Target: an estimated Vickers hardness of 3.5 GPa, within 0.1 GPa. The candidates are 11 crystals of space group C222. Their estimated Vickers hardness is calculated one by one with GFN1-xTB in tblite.

The table below shows the bulk modulus for each candidate. These values come from earlier calculations.

```json
[
  {"candidate": "AlGa2In2P5", "bulk modulus (GPa)": 72.3},
  {"candidate": "In3AsP2", "bulk modulus (GPa)": 62.4},
  {"candidate": "Al4GaInP6", "bulk modulus (GPa)": 70.7},
  {"candidate": "B6SbAsP4", "bulk modulus (GPa)": 152.6},
  {"candidate": "In6AsP5", "bulk modulus (GPa)": 65.1},
  {"candidate": "Al2Ga3InAs6", "bulk modulus (GPa)": 50.7},
  {"candidate": "AlGa2As3", "bulk modulus (GPa)": 59.0},
  {"candidate": "In3As2P", "bulk modulus (GPa)": 57.6},
  {"candidate": "Al5InP6", "bulk modulus (GPa)": 69.7},
  {"candidate": "In6P5N", "bulk modulus (GPa)": 66.6},
  {"candidate": "Al2Ga4As5P", "bulk modulus (GPa)": 61.3}
]
```

The candidates are crystals of space group C222. For such crystals of space group C222, earlier results link a higher bulk modulus with a higher estimated Vickers hardness in most cases. The choice relies on this link. The search starts with In3As2P. The result is 2.5 GPa. This lies below the target. The search moves to a higher bulk modulus. The candidate is In6AsP5 (65.1 GPa), and it gives 3.6 GPa. The match is found. The search ends here, after two runs.